## Which of the crystals of space group F-43m has the wanted maximum zone-centre phonon frequency without LO shift?

We have 14 crystals of space group F-43m and want one with a maximum zone-centre phonon frequency without LO shift of 607 cm⁻¹, within 7 cm⁻¹. The maximum zone-centre phonon frequency without LO shift is calculated for one candidate at a time, with PET-OMat-S using UPET 0.3.1. The mean atomic mass is already known for every candidate and is listed in the table below.

| candidate | mean atomic mass (u) |
|---|---|
| Ti4AlCuSe8 | 65.3 |
| InNiCu2 | 75.2 |
| CaMgSc4Se8 | 62.6 |
| LiInCo4Se8 | 70.7 |
| MgSc4NiO8 | 27.9 |
| LaCeCu4 | 88.9 |
| MgTiTlAg | 96.1 |
| Li2AgPb | 82.2 |
| ZnFeCo4S8 | 43.8 |
| Ni2CuSn | 74.9 |
| LiMgPdSn | 64.1 |
| ScZrPd4 | 93.6 |
| TiNiRuW | 97.9 |
| Li2CuPb | 71.2 |

In earlier results for crystals of space group F-43m, the mean atomic mass and the maximum zone-centre phonon frequency without LO shift have mostly moved in opposite directions, so that a higher mean atomic mass usually means a lower maximum zone-centre phonon frequency without LO shift. We follow this pattern when choosing the next candidate.

The first candidate is InNiCu2, with a maximum zone-centre phonon frequency without LO shift of 206 cm⁻¹.

That is too low, so the next candidate should have a lower mean atomic mass: MgSc4NiO8, at 27.9 u. It gives 605 cm⁻¹.

This matches the target within the tolerance, so this crystal is the one we were looking for.